**Screening crystals that contain yttrium for a chosen band gap**

Goal: among 10 crystals that contain yttrium, a crystal with a band gap of 2.87 eV (within 0.20 eV). Each candidate was run singly with PW91 in ABINIT. Structures used here came from an earlier relaxation with PBE. Listed below is the mean atomic mass of each candidate, known in advance.

\begin{tabular}{lrr}
\hline
candidate & structure & mean atomic mass (u) \\
\hline
Y3Sc4GaN8 & Pm & 39.27 \\
Y2ScNbO7 & Cm & 38.88 \\
YAlO3 & P6\_3/mmc & 32.78 \\
SrY2SnO6 & R32 & 48.01 \\
Y3Sc4InN8 & Pm & 42.09 \\
Y2Si2O7 & C2/m & 31.45 \\
YAlO3 & cubic perovskite & 32.78 \\
YPtBi & half-Heusler & 164.32 \\
YScSi2O7 & C2 & 27.46 \\
YGa2BiO6 & R3 & 53.33 \\
\hline
\end{tabular}

Guide for the choice: in earlier results for crystals that contain yttrium, those with a higher mean atomic mass mostly had a smaller band gap.

A first calculation on Y2ScNbO7 gave a band gap of 4.19 eV.

The last result was above the target. Next was YGa2BiO6, chosen for its higher mean atomic mass of 53.33 u, and it gave 2.80 eV.

That matched the target of 2.87 eV within the tolerance, and the search among crystals stopped here.